Target: a volume per atom of 14.6 Å³, within 0.6 Å³, among 9 crystals of space group P3m1. Candidates are run one by one with LAK in VASP 6.6.1. The candidates and their known mean atomic masses:

| candidate | mean atomic mass (u) |
|---|---|
| Al2InP3 | 44 |
| CaMg2BiP | 66 |
| Si3SnC4 | 31 |
| Si2GeC3 | 27 |
| Al3NiRhIr | 72 |
| KLiSO | 24 |
| ZnCd3Se2S2 | 78 |
| Mn2TeSe | 79 |
| AlInAsP | 62 |

Earlier results show a pattern for crystals of space group P3m1. Those with a higher mean atomic mass mostly also have a larger volume per atom, which guides the next pick.

The search starts with AlInAsP, which gives 25.0 Å³.

Above the target. A lower mean atomic mass is tried with Si3SnC4 (31 u), which gives 11.9 Å³.

Too low, so next is Al2InP3, with its higher mean atomic mass (44 u). It comes out at 22.6 Å³.

No match found. The expected mean atomic mass runs from 31 u to 44 u, based on the results so far and the search rule. No untried candidate lies in this interval. The nearest result was that of Si3SnC4, at 11.9 Å³.